# Finding the biaxial strain in the (0001) plane that gives CoIrMo2 (P3m1) its target Fermi velocity

At which biaxial strain in the (0001) plane does the Fermi velocity of CoIrMo2 (P3m1) hit 3.457 ×10⁵ m/s, within 0.010 ×10⁵ m/s? We find out by running PBEsol calculations in VASP. The choice is restricted to the settings we can actually run, which are -0.5, 0, +0.5 and +1 %.

At 0 %, the first result is 3.519 ×10⁵ m/s. Since the result is too high and a single run gives no direction, we add a run at +1 %, which gives 3.385 ×10⁵ m/s. A straight line through the last two runs reaches the target at about +0.46 %. The nearest available setting is +0.5 %, which gives 3.455 ×10⁵ m/s. Close enough to the target of 3.457 ×10⁵ m/s, so we are done after three runs.